**Strain normal to the plane of PdPtSiGe (P2_1/m) as a function of biaxial strain in the (001) plane**

For PdPtSiGe (P2_1/m), the strain normal to the plane should be 0.6 %, within 0.1 %. Which biaxial strain in the (001) plane gives this? PET-OMat-S calculations in UPET are used to find out. The choice of setting is limited to -1, -0.5, +0.5 and +1 %.

The first run is at −1 %. It gives 1.3 %. So far the value is too high. Since a crystal that is stretched in a plane usually gets thinner across it, we move to +0.5 %. The result is −0.6 %. The last two runs give a straight line. It reaches the target at about −0.45 %. We run at −0.5 %, the nearest setting, and get 0.6 %. The result is close enough to 0.6 %. The search ends after three runs.